**Finding a crystal with a chosen surface energy among films with (110) faces**

The goal is a surface energy of 1.563 J/m², within 0.050 J/m², found among 8 films with (110) faces. The surface energy of each candidate is calculated in turn with PBEsol in GPAW. For reference, the table below gives the mean nearest-neighbour distance of the candidates, taken from earlier calculations.

```json
[
  {"candidate": "SnSe2(110)", "crystal structure": "I-42d", "film": "8.2 Å", "mean nearest-neighbour distance (Å)": 2.48},
  {"candidate": "SnO2(110)", "crystal structure": "rutile", "film": "13.5 Å", "mean nearest-neighbour distance (Å)": 2.03},
  {"candidate": "Ag(110)", "crystal structure": "fcc", "film": "5.7 Å", "mean nearest-neighbour distance (Å)": 2.78},
  {"candidate": "CoNiSi4(110)", "crystal structure": "I4_1/amd", "film": "7.6 Å", "mean nearest-neighbour distance (Å)": 2.30},
  {"candidate": "Si3Ge2C3(110)", "crystal structure": "Fmm2", "film": "7.1 Å", "mean nearest-neighbour distance (Å)": 1.94},
  {"candidate": "InAgS2(110)", "crystal structure": "I-42d", "film": "6.2 Å", "mean nearest-neighbour distance (Å)": 2.43},
  {"candidate": "CsKSe(110)", "crystal structure": "half-Heusler", "film": "8.5 Å", "mean nearest-neighbour distance (Å)": 3.36},
  {"candidate": "In(110)", "crystal structure": "I4/mmm", "film": "13.5 Å", "mean nearest-neighbour distance (Å)": 3.22}
]
```

Among films with (110) faces, a larger mean nearest-neighbour distance has mostly gone with a lower surface energy in earlier results. That guides the choice here. For InAgS2(110), the first candidate, the calculation gives 0.421 J/m². The last result sits below the target. Next comes Si3Ge2C3(110), with its smaller mean nearest-neighbour distance of 1.94 Å, and it gives 1.764 J/m². By a linear estimate, the target needs a mean nearest-neighbour distance of about 2.01 Å. Among the remaining crystals, SnO2(110) is closest at 2.03 Å. Its result is 1.163 J/m². After three runs, nothing fits. Judging from the results and the search rule, the mean nearest-neighbour distance we need should lie between 1.94 Å and 2.03 Å, and no candidate left to try has a value there. Nearest was Si3Ge2C3(110), with 1.764 J/m².